The shear strain between [010] and [001] at which Ge3TeSeS (Cm) reaches the wanted minimum direct gap

For Ge3TeSeS (Cm), we want a minimum direct gap of 0.492 eV (within 0.009 eV) and ask which shear strain between [010] and [001] gives it. Calculations with PBE in CP2K were used to find out. The runs were limited to 0, +2.25, +4.5 and +6.75 %, so no other settings were available to us.

We started at 0 % and got 0.578 eV.

The value from the first run, at the extreme setting, was too high. With only one direction left to go, we moved on to +4.5 %. This run gave 0.486 eV.

So the answer is +4.5 %, where the value is 0.486 eV. Getting there took two runs.

Interpolated from our runs, the setting for exactly 0.492 eV is about +4.21 %.